The task is set for Si2GeSnO8 (Cmmm). At which biaxial strain in the (001) plane does its band gap come to 2.04 eV, within 0.02 eV? Calculations with PBE in VASP are used to answer this. The runs are limited to -1.6, -0.8, 0, +0.8 and +1.6 %.

A first run at 0 % gives 2.15 eV. The value is too high. Which way to go cannot be told from one run. A second run at +1.6 % gives 1.96 eV. By a linear estimate, about +0.93 % is needed. This is rounded to +0.8 %. There, 2.05 eV is obtained. The target of 2.04 eV is therefore reached within the tolerance. The search stops here.